Runs with PBEsol in VASP determine at which strain along [001] under uniaxial stress the uniaxial stress of NbVNi6 (C2/m) comes to −3.32 GPa, within 0.30 GPa. Results can be obtained for -2, -1, +1 and +2 %, but not for intermediate or other settings.

The run at +1 % comes first and gives 1.72 GPa. The current value is too high, and more stretching needs more tensile stress. The search therefore moves to −1 %, which yields −1.64 GPa.

The last two runs, joined by a straight line, point to about −2.0 %. The nearest setting, −2 %, gives −3.22 GPa. With −3.22 GPa at −2 %, the search ends after three runs.